The objective was an in-plane stress of −2.2 GPa (tolerance 0.5 GPa) for NbW3Se8 (Imm2), adjusted through the biaxial strain in the (010) plane. Runs were done in VASP 6.6.1 with PBE+D3(BJ). Only the settings -2, -1, +1 and +2 % were available for runs.

At +2 %, the initial run yielded 4.1 GPa.

Because more stretching needs more tensile stress, and because the value so far was too high, the search continued with +1 %. This run gave 2.2 GPa.

A straight line through the last two runs reached the target at about −1.3 %. The nearest available setting was −1 %, which gave −2.3 GPa.

The result met the target of −2.2 GPa within the tolerance, so no further runs were made.

A complete log of the runs, in order of execution, follows.

```
strain (%)	in-plane stress (GPa)
2	4.1
1	2.2
-1	-2.3
```